**Selecting among crystals that contain nitrogen by their minimum direct gap**

The question addressed here is which of 10 crystals that contain nitrogen reaches a minimum direct gap of 0.659 eV, allowing a deviation of 0.100 eV. Candidates were calculated singly with BLYP in VASP 6.6.1. Structural relaxation was carried out beforehand with r2SCAN, and the resulting structures were used without further change.

The mean atomic mass is available for all candidates and is tabulated here.

| candidate | structure | mean atomic mass (u) |
|---|---|---|
| Hf3N4 | C2/m | 84.50 |
| Ga3PN2 | R3 | 44.69 |
| Al6AsN5 | P31m | 25.57 |
| AlGaIn2N4 | R3m | 47.80 |
| YSc2N3 | Cmcm | 36.81 |
| ScAlN2 | Pna2_1 | 24.99 |
| Sc3In2N5 | Immm | 43.45 |
| Sn3N4 | P6_3/m | 58.88 |
| SiGe5N8 | Pm | 35.95 |
| Ga6AsN5 | P31m | 46.94 |

Within crystals that contain nitrogen, the mean atomic mass and the minimum direct gap have mostly moved in opposite directions in earlier results, those with a higher mean atomic mass having a smaller minimum direct gap. The next candidate is chosen accordingly.

Starting with Sn3N4, the result is 0.169 eV. The value lies below the target. Ga6AsN5, whose mean atomic mass is lower at 46.94 u, is therefore calculated next and gives 1.073 eV. Linear estimate from the last two results: a mean atomic mass of about 52.41 u. The closest remaining candidate is AlGaIn2N4, at 47.80 u. It gives 0.617 eV. The result falls within the tolerance, so this crystal is the one that was looked for, and the search ends after three runs.